Which of 16 crystals that contain boron has a formation energy of −2.6094 eV/atom, within 0.0400 eV/atom? To find out, the formation energy is calculated with SCAN in VASP for one candidate at a time.

The known values of the mean atomic mass for all candidates are collected in the table below.

```
candidate	structure	mean atomic mass (u)
B5SbAs4	R3m	47.55
InBN2	R3m	38.41
AlBAsN	R3m	31.68
B2O3	P3_121	13.92
InBSbN	R3m	65.35
B2AsN	P-4m2	27.64
In5BN6	P31m	55.75
InBPN	R3m	42.65
B4P3N	P-43m	18.77
GaBPN	P3m1	31.38
InBN2	P-4m2	38.41
NiB	Cmcm	34.75
MoB2	P6/mmm	39.19
ScBN2	R3m	20.95
B5As2P3	R3m	29.68
ScB2	P6/mmm	22.19
```

We know from earlier results that, within crystals that contain boron, a higher mean atomic mass usually comes with a higher formation energy, and we let this guide the choice. Starting with InBN2 (P-4m2), we obtain a formation energy of −0.1016 eV/atom. We are above the target, so a crystal with a lower mean atomic mass comes next. For B2O3, with 13.92 u, the value is −2.6181 eV/atom. With this value inside the tolerance, the search is complete after two runs, and this crystal is the one sought.